The question here is at which share of La replaced by Bi the mean nearest-neighbour distance of LaAlO3 (cubic perovskite) reaches 2.0324 Å, within 0.0005 Å. We answer it with PBEsol calculations in VASP. Only a fixed set of settings is available for runs, namely 0, 25, 50, 75 and 100 %.

We start at 75 % and get 2.0347 Å. The value is too high, but one run does not show the direction. We try 25 % next and get 2.0391 Å. Wrong direction. We go to the other side instead, at 100 %, and get 2.0324 Å. The target of 2.0324 Å is met within the tolerance, and the search ends here.